The question for this entry: at which strain along [0001] under uniaxial stress does the volume per atom of La2O3 (P-3m1) reach 16.53 Å³, within 0.02 Å³? We answer it with PBE+D3(BJ) calculations in SIESTA 5.4.2. Calculations can be done at -2, -1, 0, +1 and +2 %, and at no other setting.

A first calculation at 0 % yields 16.36 Å³. The value so far is too low. Since stretching a crystal usually gives it more volume, the next setting to try is +2 %, which gives 16.52 Å³. This is close enough to the target of 16.53 Å³, and the search stops after two runs.